# Which of the crystals of space group C222_1 has the band gap we are after?

This example shows how to search 9 crystals of space group C222_1 for a band gap of 4.0 eV, to within 0.3 eV, by calculating the band gap of one candidate at a time with PBE in the unnamed plane-wave code. Here is the volume per atom of each candidate, as found in earlier calculations.

```
candidate,volume per atom (Å³)
SiGeO4,15.30
BaSrSi4,24.55
SnO2,23.53
GeO2,17.01
SiCO4,10.56
GeSnF4,19.29
SiO2,15.70
In3Sb2As,34.08
CO2,8.11
```

Earlier results for crystals of space group C222_1 show that those with a larger volume per atom mostly have a smaller band gap. We use this to guide our choice.

We begin with SiCO4, which gives a band gap of 6.4 eV. Too high. Following the rule of thumb, we move to a larger volume per atom and try GeSnF4 (19.29 Å³), which gives 3.6 eV. If we draw a straight line through the last two results, the target falls at a volume per atom of roughly 18.04 Å³. The closest remaining candidate is GeO2 (17.01 Å³), which gives 3.3 eV. This time the rule of thumb fails: GeO2 is further from the target than before. So volume per atom is not all that counts, and we keep going. We are below the target, so we go to SiGeO4, whose volume per atom is smaller at 15.30 Å³. This gives 4.2 eV. With 4.2 eV, SiGeO4 is close enough to 4.0 eV, so we can stop here.